Among 9 crystals that contain gallium, I searched for one with an effective hole mass within 0.060 mₑ of 1.365 mₑ, calculating the candidates one at a time with LDA in CP2K 2026.2. Before the calculations, the crystal structures had been relaxed with PBEsol.

For each candidate, the band gap is already known from earlier calculations. I collect these values in the following table.

| candidate | band gap (eV) |
|---|---|
| AlGaBi2O6 (R3) | 2.7 |
| Ga3InAsP3 (Cm) | 0.8 |
| AlGaInN3 (Imm2) | 1.0 |
| GaAlSb2 (Pmc2_1) | 0.4 |
| GaAlP2 (Pmc2_1) | 1.3 |
| ScGaBi2O6 (R-3) | 2.4 |
| AlGa3In4N8 (P-4) | 0.6 |
| ScAlGa2N4 (Pm) | 2.7 |
| VGaC2 (P6_3mc) | 0.3 |

I relied on a trend seen in earlier results for crystals that contain gallium: where the band gap is larger, the effective hole mass is mostly larger as well. The first candidate is Ga3InAsP3, and its effective hole mass comes out as 0.130 mₑ. That is too low, so I turned next to a crystal with a larger band gap: ScAlGa2N4, whose band gap is 2.7 eV. It gives 1.361 mₑ. This is the crystal sought, with a value that matches 1.365 mₑ within the tolerance.